## Selecting a crystal by band gap from a set of crystals that contain lanthanum

Which of 12 crystals that contain lanthanum has a band gap of 0.88 eV, to within 0.10 eV? We calculate the band gap for one candidate at a time, using PBE in CP2K 2026.2. The table below gives the mean atomic mass of each candidate, which is known in advance.

<table>
<tr><th>candidate</th><th>structure</th><th>mean atomic mass (u)</th></tr>
<tr><td>NaLaTi2O6</td><td>Fm-3m</td><td>35</td></tr>
<tr><td>LaAlO3</td><td>P-6m2</td><td>43</td></tr>
<tr><td>LaFeO3</td><td>R3m</td><td>49</td></tr>
<tr><td>La2Ti2O7</td><td>Cmc2_1</td><td>44</td></tr>
<tr><td>La2Ti3ZnO10</td><td>I-4m2</td><td>40</td></tr>
<tr><td>LaRu2</td><td>P6/mmm</td><td>114</td></tr>
<tr><td>LaAlSi2O7</td><td>C2/m</td><td>30</td></tr>
<tr><td>La2Ni5Cu5</td><td>Amm2</td><td>74</td></tr>
<tr><td>LaPd3I2N2</td><td>Cc</td><td>92</td></tr>
<tr><td>LaNi2SiSn</td><td>I4mm</td><td>81</td></tr>
<tr><td>NaLaTi2Se6</td><td>P4/mmm</td><td>73</td></tr>
<tr><td>CsLaTeSe</td><td>Pmm2</td><td>120</td></tr>
</table>

For crystals that contain lanthanum, earlier results indicate that mean atomic mass and band gap mostly run against each other. A higher mean atomic mass tends to mean a smaller value of band gap, and we let this steer the search.

1. The first candidate is NaLaTi2Se6, and its band gap comes out as 0.00 eV.
2. This is too low, so we turn to a crystal with a lower mean atomic mass: LaFeO3, whose mean atomic mass is 49 u. It gives 0.89 eV.

We have therefore found the crystal we were looking for, after two runs in total.